## Search over pressure for a chosen band gap of BaSrZrTiO6 (Pmmm)

Target: a band gap of 2.319 eV for BaSrZrTiO6 (Pmmm), within 0.006 eV. Calculations with PBE in Quantum ESPRESSO search over pressure. Only the settings 0, 2, 4, 6 and 8 GPa are available for runs.

At 0 GPa, the result is 2.277 eV. The first run sat at the edge of the settings and fell short. Only one side is left to try. 4 GPa comes next and yields 2.337 eV.

On a straight line through the last two points, the target lies at about 2.8 GPa. A run at the nearest setting, 2 GPa, gives 2.308 eV. Neither 2 GPa nor 4 GPa gives a result within tolerance of the target, 2.319 eV, although the target lies between their results. The nearer one is 2 GPa (2.308 eV). By a straight line between the two, the target would be reached at about 2.8 GPa.